Target: a surface energy of 1.80 J/m² for NbMoN2 (P-6m2), within 0.01 J/m², reached by adjusting the thickness of a film with (11-20) faces. Method: PBE, in GPAW 26.7.0. Within this protocol, a run can be made at each of 4.4, 5.9, 7.4 and 8.9 Å, and at no setting outside this list.

Starting at 5.9 Å, the result is 1.68 J/m². The value lies below the target, and a single point does not tell the direction, so we try 7.4 Å next and obtain 1.67 J/m². The value moved away from the target. We therefore go to the other side, to 4.4 Å, and obtain 1.80 J/m². This value satisfies the tolerance, so the protocol stops at this point.